At what biaxial strain in the (001) plane does LiGaSeS (I2_12_12_1) have a maximum zone-centre phonon frequency without LO shift of 382.9 cm⁻¹, within 2.0 cm⁻¹? Calculations with HSEsol in the unnamed plane-wave code answer this. Runs exist for -1.5, -0.75, 0, +0.75 and +1.5 % only.

The first run, at 0 %, gives 374.5 cm⁻¹.

Since one run cannot show the direction, a second is made at -0.75 % after this low value. It returns 383.4 cm⁻¹.

That result meets the target of 382.9 cm⁻¹ within the tolerance, so no further runs are needed.

Interpolation between the runs places an exact 382.9 cm⁻¹ at roughly -0.708 %.